## Finding the pressure at which TaPtS4 (P2/m) reaches a target density

The question addressed here is the pressure needed for the density of TaPtS4 (P2/m) to reach 7.12 g/cm³ within 0.01 g/cm³. It is answered by r2SCAN+D3(BJ) calculations run in VASP. Calculations are available only at 0, 0.5, 1 and 1.5 GPa.

The initial run is made at 0 GPa and gives 7.03 g/cm³.

So far the value is too low. It is known that pressure raises the density. The next run accordingly used 0.5 GPa and obtained 7.12 g/cm³.

The result is close enough to 7.12 g/cm³ to lie within the tolerance, so the search stops here.